Using PBEsol in FLEUR MaX-R8.1, we went through 9 crystals of two elements one candidate at a time, looking for one with a maximum atomic spin moment of 2.806 μB, within 0.080 μB. Each candidate's density of states near the Fermi level is already available from earlier calculations, and we list these values here.

<table>
<tr><th>candidate</th><th>structure</th><th>DOS within 0.2 eV of the Fermi level (states/eV per atom)</th></tr>
<tr><td>ZrCu</td><td>CsCl type</td><td>1.37</td></tr>
<tr><td>CrPt3</td><td>Cu3Au type</td><td>1.18</td></tr>
<tr><td>FeCo</td><td>P2_1/m</td><td>0.91</td></tr>
<tr><td>Li2Eu</td><td>cubic Laves</td><td>0.81</td></tr>
<tr><td>MnCu3</td><td>Cmmm</td><td>0.47</td></tr>
<tr><td>CoIr</td><td>R-3m</td><td>1.37</td></tr>
<tr><td>Fe3Pd2</td><td>I4/mmm</td><td>0.75</td></tr>
<tr><td>CoCu</td><td>NiAs type</td><td>0.96</td></tr>
<tr><td>CoNi3</td><td>R-3m</td><td>1.22</td></tr>
</table>

In earlier results for crystals of two elements, candidates with a higher density of states near the Fermi level mostly had a smaller maximum atomic spin moment, so we let the density of states near the Fermi level steer the search.

We begin with MnCu3, whose maximum atomic spin moment comes out at 3.253 μB. The result exceeds the target, which points to a higher density of states near the Fermi level. We therefore take Fe3Pd2 (0.75 states/eV per atom) and obtain 2.802 μB. This meets the target of 2.806 μB within the tolerance, so the search ends with this crystal.